The aim is to find which of 15 films with (11-20) faces has an electron affinity of 4.33 eV within 0.10 eV. Calculations with PBEsol in VASP treat the candidates one after the other. We list the band gap of all candidates, taken from earlier calculations, in the table below.

```
candidate         crystal structure             film  band gap (eV)
Be2CdHgS4(11-20)               P3m1            3.7 Å           2.43
BaSrO2(11-20)                 P-6m2            7.3 Å           1.05
AlGa2P3(11-20)                 P3m1            7.7 Å           1.18
CdPb3Te4(11-20)                R-3m           11.2 Å           0.63
CaMgTe2(11-20)                 P3m1            4.7 Å           2.54
CaPbTe2(11-20)                 R-3m            4.5 Å           2.13
In5BiSb4(11-20)                 R3m            4.6 Å           0.97
HgSe(11-20)                wurtzite            8.7 Å           0.75
LaGdO3(11-20)                  P3m1            3.8 Å           2.66
SiPbC2(11-20)                   R3m           10.2 Å           0.43
SiC(11-20)                 wurtzite  4.6 Å, H-capped           3.49
GaIn4Sb5(11-20)                 R3m            9.1 Å           0.67
La2SO2(11-20)                 P-3m1            6.0 Å           2.27
RbGdSe2(11-20)                 R-3m            4.2 Å           1.83
Ge3Sn(11-20)                   P3m1  8.3 Å, H-capped           1.10
```

The choice of candidates follows a trend seen in earlier results for films with (11-20) faces. In these, a larger band gap usually comes with a smaller electron affinity. We start with CaMgTe2(11-20) and obtain an electron affinity of 2.98 eV. This is too low, so we turn to a crystal with a smaller band gap: AlGa2P3(11-20), with a band gap of 1.18 eV, gives 4.33 eV. This makes it the crystal sought, and the search stops here.